### Tuning the mean nearest-neighbour distance of CdZnS2 (P6_3mc) by biaxial strain in the (10-10) plane

This section determines, by calculation with MACE-MPA-0+D3(BJ) in MACE 0.3.16, the biaxial strain in the (10-10) plane that gives CdZnS2 (P6_3mc) a mean nearest-neighbour distance of 2.3968 Å to within 0.0020 Å. At settings other than -2, -1, 0, +1 and +2 %, no runs could be done.

A first run is made at −1 %. It gives 2.3731 Å.

It is known that stretching a crystal usually moves its atoms apart. With the current value too low, the search therefore moves to +1 %, where the result is 2.3886 Å.

By a linear estimate based on the last two runs, the target lies at about +2.1 %. The next run is therefore at +2 %, with the result 2.3960 Å.

The result therefore agrees with the target of 2.3968 Å within the tolerance, and no further run is needed.